The task was to find which of 8 crystals that contain tantalum had a maximum zone-centre phonon frequency without LO shift of 814.54 cm⁻¹, within 20.00 cm⁻¹. The maximum zone-centre phonon frequency without LO shift was calculated with PBEsol in the unnamed plane-wave code for one candidate at a time.

We started from the volume per atom of the candidates, which earlier calculations had already provided, as given below.

```
candidate          volume per atom (Å³)
Y2TaNbO8 (C2)                    12.073
LiTaO3 (R3c)                     10.502
TaMo2 (P-3m1)                    15.988
ScTaO4 (C2/c)                    10.862
Ta2VN3 (R32)                      9.949
ScTa3O9 (Pnma)                   11.038
TaNbAg2O6 (R-3)                  11.939
TaNbAl2 (Heusler)                16.361
```

Previous results for crystals that contain tantalum pointed to a lower maximum zone-centre phonon frequency without LO shift in those with a larger volume per atom, and this served as the guide for the search.

The first candidate was LiTaO3, whose maximum zone-centre phonon frequency without LO shift came out at 903.35 cm⁻¹. The result was above the target, and we moved to a larger volume per atom with ScTa3O9 (11.038 Å³), which gave 903.29 cm⁻¹. Because the last result was too high, TaNbAg2O6, with a larger volume per atom of 11.939 Å³, was calculated next and gave 881.50 cm⁻¹. With the result too high, we chose Y2TaNbO8, whose volume per atom of 12.073 Å³ was larger. Its calculation gave 802.48 cm⁻¹. This was the crystal in question, found after four runs.